Task: among 8 crystals that contain bismuth, identify one whose minimum direct gap is 3.8 eV to within 0.1 eV. The minimum direct gap is obtained with LAK calculations in VASP 6.6.1, one crystal at a time.

The following table lists the formation energy for each candidate, taken from earlier calculations.

```
candidate     structure  formation energy (eV/atom)
RbK2BiCl6         Fm-3m                     −1.7677
K2Ca2BiAs          P4mm                     −0.8205
ScBiO3              R3c                     −2.6257
ScBiO3             P3m1                     −2.3926
TaRuBi     half-Heusler                      0.0133
ScBiO3              R3m                     −2.5103
Mg2Bi2O7           C2/m                     −1.5415
LaAl2BiO6        P4/mmm                     −2.9512
```

We are guided by earlier results for crystals that contain bismuth: where the formation energy is higher, the minimum direct gap is mostly smaller.

Starting with ScBiO3 (R3m), the calculated minimum direct gap is 2.0 eV. Since the value falls short of the target, we choose a lower formation energy: LaAl2BiO6 (−2.9512 eV/atom), which gives 3.8 eV. Result: LaAl2BiO6 gives 3.8 eV, which meets the target. Two runs were needed in all.